I wanted one of 9 crystals that contain zinc with a minimum direct gap of 1.360 eV, within 0.080 eV. The candidates were calculated one by one with revPBE+D3(BJ) in CP2K 2026.2.

The table below lists the volume per atom of each candidate, as known from earlier calculations.

| candidate | structure | volume per atom (Å³) |
|---|---|---|
| Zn3Sb2O8 | P2_1/c | 13.399 |
| Zn2Cd3SeS4 | R3m | 23.171 |
| Mg3ZnO4 | P4/mmm | 9.557 |
| K4ZnAsP | R3m | 34.511 |
| Zn5CdSeS5 | P3m1 | 20.610 |
| Zn4CdSe4S | Imm2 | 22.838 |
| ZnIn2O4 | spinel | 13.114 |
| Zn2HgTe2Se | I-4m2 | 28.106 |
| ZnGa2O4 | spinel | 10.671 |

Earlier results for crystals that contain zinc show that a larger volume per atom mostly goes with a smaller minimum direct gap, so that's a useful guide for picking the next candidate.

First up: Zn2Cd3SeS4, with a minimum direct gap of 0.718 eV.

That's below the target. Next is Zn5CdSeS5, whose volume per atom is smaller at 20.610 Å³, and it gives 1.415 eV.

It's within the tolerance, so this is the one. Total: two runs.